# Crystals that contain aluminium: a search by Young's modulus

I look among 11 crystals that contain aluminium for one with a Young's modulus of 278 GPa, within 10 GPa. Each candidate is calculated separately with PET-OMat-S in UPET 0.3.1.

From earlier calculations I already know the mean nearest-neighbour distance of every candidate:

```json
[
  {"candidate": "AlRe2B2", "structure": "Cmmm", "mean nearest-neighbour distance (Å)": 2.13},
  {"candidate": "Al5Co2Ru3", "structure": "Cmmm", "mean nearest-neighbour distance (Å)": 2.51},
  {"candidate": "Al3Ga2SbAs4", "structure": "I-4m2", "mean nearest-neighbour distance (Å)": 2.51},
  {"candidate": "Al4NiRhRu2", "structure": "Pmm2", "mean nearest-neighbour distance (Å)": 2.54},
  {"candidate": "TiCrAlC", "structure": "P-3m1", "mean nearest-neighbour distance (Å)": 2.19},
  {"candidate": "YSc2AlN4", "structure": "Cm", "mean nearest-neighbour distance (Å)": 2.15},
  {"candidate": "TiNbAl2Cu4", "structure": "P4/mmm", "mean nearest-neighbour distance (Å)": 2.61},
  {"candidate": "AlTlAsP", "structure": "Pmn2_1", "mean nearest-neighbour distance (Å)": 2.50},
  {"candidate": "Y2AlGaNi8", "structure": "Cmmm", "mean nearest-neighbour distance (Å)": 2.51},
  {"candidate": "Sc4AlGaN6", "structure": "C2/m", "mean nearest-neighbour distance (Å)": 2.15},
  {"candidate": "Ga3AlAs4", "structure": "Pm-3m", "mean nearest-neighbour distance (Å)": 2.68}
]
```

To pick candidates, I rely on what earlier results show for crystals that contain aluminium: those with a larger mean nearest-neighbour distance mostly have a lower Young's modulus.

I start with Al5Co2Ru3. The calculation gives 264 GPa. Since the value is too low, I move to AlTlAsP, whose mean nearest-neighbour distance is smaller at 2.50 Å. The result is 69 GPa. The rule of thumb fails for AlTlAsP, whose result moved away from the target. Clearly mean nearest-neighbour distance does not decide everything. I continue. I need a higher value, so I go to a crystal with a smaller mean nearest-neighbour distance. For AlRe2B2, with 2.13 Å, I get 324 GPa. From a linear estimate through the last two results, I expect the target near a mean nearest-neighbour distance of 2.20 Å. The closest remaining candidate is TiCrAlC, at 2.19 Å. It yields 260 GPa. I need a higher value, so I go to a crystal with a smaller mean nearest-neighbour distance. For YSc2AlN4, with 2.15 Å, I get 277 GPa. This is the crystal I was looking for, so the search ends after five runs.